The question was which of 15 crystals that contain bismuth had a formation energy of -1.43 eV/atom, within 0.09 eV/atom. We calculated the formation energy one candidate at a time, with PBEsol in Quantum ESPRESSO. Earlier calculations had already given us the mean nearest-neighbour distance of all the candidates. They are listed here.

```
candidate     structure  mean nearest-neighbour distance (Å)
Mg2NbBiN4         I-4m2                               2.2000
LiPtRhBi          F-43m                               2.7674
CsBi2       cubic Laves                               3.6029
Al3GaBiAs3          R3m                               2.4882
LaScInBiO6           Pm                               2.1154
BaBiO3              R-3                               2.2674
ScSn2BiO6        P4/mmm                               2.1818
Cd2BiCl             R3m                               2.7933
Ca4BiSbO           I4mm                               2.6845
AlBi3O6              R3                               2.0607
InTlBi2            P3m1                               2.9310
CdBiO3               R3                               2.1846
NaHfTiBiO6        F-43m                               2.1100
Al3BiO6              C2                               1.7742
AlGaBiP            P3m1                               2.4630
```

The choice was guided by earlier results for crystals that contain bismuth, where those with a larger mean nearest-neighbour distance mostly also had a higher formation energy.

We started with Cd2BiCl, which gave -0.19 eV/atom. That was too high, so the next crystal had a smaller mean nearest-neighbour distance. It was Mg2NbBiN4, with 2.2000 Å, and it gave -0.47 eV/atom. The value was too high. Next came Al3BiO6, a crystal with a smaller mean nearest-neighbour distance (1.7742 Å), and it gave -2.47 eV/atom. Joining the last two results with a straight line, we put the target at a mean nearest-neighbour distance of roughly 1.9956 Å. We took AlBi3O6, the closest one left at 2.0607 Å, and got -1.58 eV/atom. From the last two results, a straight line gave about 2.1090 Å as the mean nearest-neighbour distance to aim for. Among the remaining crystals NaHfTiBiO6 was closest, at 2.1100 Å, and it gave -2.49 eV/atom. This time the rule of thumb failed. NaHfTiBiO6 took us further from the target, so the mean nearest-neighbour distance was not all that counted. We kept going. To bring the value up, the next pick had a larger mean nearest-neighbour distance. It was ScSn2BiO6, whose mean nearest-neighbour distance was 2.1818 Å, and the result was -1.48 eV/atom. So this was the crystal we had been looking for.